On the choice of thickness of a film with (10-10) faces that gives CdTe (wurtzite) a desired minimum direct gap

For CdTe (wurtzite), the aim is to find the thickness of a film with (10-10) faces at which the minimum direct gap comes to 1.807 eV within 0.040 eV. Calculations with PBEsol, carried out in CP2K 2026.2, settle the matter. Before these calculations were made, the structures had been relaxed with a different method, r2SCAN. Only the settings 4, 7.9, 11.9 and 15.9 Å are open to calculation, which means that the value in question has to be located within this fixed set.

Starting at 11.9 Å, one obtains 1.204 eV.

The value so far lies below the target, but one run alone does not reveal the direction in which to move, so a second is made at 7.9 Å, giving 1.397 eV.

The last step went the right way but not far enough, so the next run goes further, to 4 Å. It gives 1.801 eV.

The result falls within the tolerance of the target, and the search is complete after three runs.